**Required share of Si replaced by Sn for a given lattice parameter c of Si3N4 (P6_3/m)**

Goal: find the share of Si replaced by Sn that brings the lattice parameter c of Si3N4 (P6_3/m) to 3.4023 Å within 0.0200 Å, using PBEsol+D3(BJ) calculations in SIESTA. The settings open to me are 0, 16.7, 50, 83.3 and 100 %. Nothing in between can be run.

At 50 % the result is 3.1307 Å.
That is too low, and one run does not tell me which direction to go, so I tried 83.3 % next. It gives 3.3367 Å.
From the last two runs, a linear estimate points to about 94 %, so I chose 100 % as the nearest available setting. It gives 3.4535 Å.
Conclusion: no available setting gives 3.4023 Å within tolerance. The results for 83.3 % and 100 %, which sit next to each other, fall on either side of it. 100 % comes closest with 3.4535 Å. Interpolating linearly between the two, I expect the target at about 93 %.

All runs from the steps above appear below in chronological order.

| share replaced (%) | c (Å) |
|---|---|
| 50 | 3.1307 |
| 83.3 | 3.3367 |
| 100 | 3.4535 |